Task: among 15 crystals of space group P4/mmm, find one with a mean nearest-neighbour distance of 2.934 Å (tolerance 0.040 Å). Method: PBE, in VASP, one candidate per run. The table gives the known mean atomic mass of each candidate.

<table>
<tr><th>candidate</th><th>mean atomic mass (u)</th></tr>
<tr><td>TiNbAl2</td><td>48.7</td></tr>
<tr><td>ScH2F</td><td>16.5</td></tr>
<tr><td>NaYBiI</td><td>111.9</td></tr>
<tr><td>SrTiAl2O6</td><td>28.5</td></tr>
<tr><td>MgScAg2</td><td>71.3</td></tr>
<tr><td>Ba2VAlS6</td><td>54.5</td></tr>
<tr><td>Fe6NiPt</td><td>73.6</td></tr>
<tr><td>SiH2Se</td><td>27.3</td></tr>
<tr><td>Fe4CoNi2Pd</td><td>63.3</td></tr>
<tr><td>ZrTiSn2O6</td><td>47.3</td></tr>
<tr><td>Sr3Ru2SnO9</td><td>48.5</td></tr>
<tr><td>HfTi2PbS6</td><td>67.4</td></tr>
<tr><td>CaTiTeO2</td><td>49.5</td></tr>
<tr><td>La2AlGaO6</td><td>47.1</td></tr>
<tr><td>HfTi3</td><td>80.5</td></tr>
</table>

The choice is guided by earlier results for crystals of space group P4/mmm, in which those with a higher mean atomic mass mostly also have a larger mean nearest-neighbour distance.

1. Run 1, Fe4CoNi2Pd: 2.504 Å.
2. Too low. Next candidate, higher in mean atomic mass: HfTi3 (80.5 u), with 2.920 Å.

This crystal is the one sought, and the search ends.